At which share of Ga replaced by Al does the mean nearest-neighbour distance of Ga2CdS4 (I-4) reach 2.3111 Å, within 0.0010 Å? Calculations with PBEsol in VASP answer this. Calculations are available only at 0, 25, 50, 75 and 100 %.

A first calculation at 75 % yields 2.3008 Å.

The result is too low. A second run at 100 % shows the direction. It gives 2.2992 Å.

The target lies in the other direction. The next run is made at 25 %. It gives 2.3106 Å.

The value is within the tolerance of the target, so the search stopped.